# Finding a target Debye temperature among crystals that contain carbon

Target Debye temperature: 539.85 K, within 20.00 K. Candidates: 13 crystals that contain carbon. Calculated one by one, MACE-MPA-0, MACE 0.3.16. Table of candidates with their known mean atomic mass:

```
candidate,mean atomic mass (u)
TiCO4 (F-43m),20.6
PtSnPbC (P3m1),133.3
Ta4NbMo3C4 (Pm),96.0
Ta2Nb2SiC3 (R3m),76.5
Si9C5 (R3m),22.3
Hf3CN2 (P-3m1),95.9
Mn4C3O (R-3m),34.0
TaWSiC (R3m),101.2
In4C3 (R-3m),70.8
Zr3HfC2N2 (Cmmm),63.0
WSiC2 (P-4m2),59.0
Si5C (C2/m),25.4
Hf3VCN3 (I4mm),80.1
```

Earlier results on crystals that contain carbon: as the mean atomic mass rises, the Debye temperature mostly falls. A higher mean atomic mass usually means a lower Debye temperature. This guides which candidate to try.

1. Mn4C3O first. Result: 507.07 K.
2. Too low a result points to a lower mean atomic mass, and Si5C, at 25.4 u, is calculated next, yielding 550.63 K.

This is the crystal we were looking for. The search ends.